At which biaxial strain in the (001) plane does the density of Ta2O5 (Cmmm) reach 7.317 g/cm³, within 0.020 g/cm³? We answer this with PBE calculations in VASP. Calculations are available only at 0, +0.75, +1.5 and +2.25 %.

A first calculation at +1.5 % returns 7.205 g/cm³.

0 % is chosen next because the value is too low and stretching a crystal usually lowers its density. This run gives 7.410 g/cm³.

Linear estimation from the two latest runs gives about +0.68 %. The nearest available setting is +0.75 %, which returns 7.306 g/cm³.

The search is complete after three runs, since this value matches the target within the tolerance.

For reference, each run is listed below in order of execution.

| strain (%) | density (g/cm³) |
|---|---|
| 1.5 | 7.205 |
| 0 | 7.410 |
| 0.75 | 7.306 |